Which of the crystals of space group Pna2_1 has the wanted band gap

Which of 14 crystals of space group Pna2_1 has a band gap of 3.2 eV, within 0.1 eV? We calculate the band gap for one candidate at a time, using PBEsol in VASP. We already know the mean atomic mass for all candidates. The table shows these values.

```
candidate  mean atomic mass (u)
MgSnN2                     42.8
Zn2NCl                     45.1
LiInS2                     46.5
InAgS2                     71.7
SbO2                       51.3
LiNbO3                     29.6
ScGaN2                     35.7
CdSb2                     118.6
MgCl2                      31.7
LiInSe2                    69.9
MgGeP2                     39.7
LiAlSe2                    48.0
LiGaSe2                    58.7
AlAgO2                     41.7
```

The choice was guided by earlier results for crystals of space group Pna2_1. In that group, those with a higher mean atomic mass mostly have a smaller band gap. The first candidate is LiGaSe2. Its band gap comes out as 2.2 eV. Since the result is too low, we look for a lower mean atomic mass. MgGeP2 has 39.7 u. Its result is 1.3 eV. For MgGeP2, the result went the wrong way. The rule of thumb does not hold here. The mean atomic mass alone does not decide the result. The search goes on. Since the result is too low, we look for a lower mean atomic mass. LiNbO3 has 29.6 u. Its result is 3.1 eV. This is within the tolerance of the target. So this is the crystal we were looking for.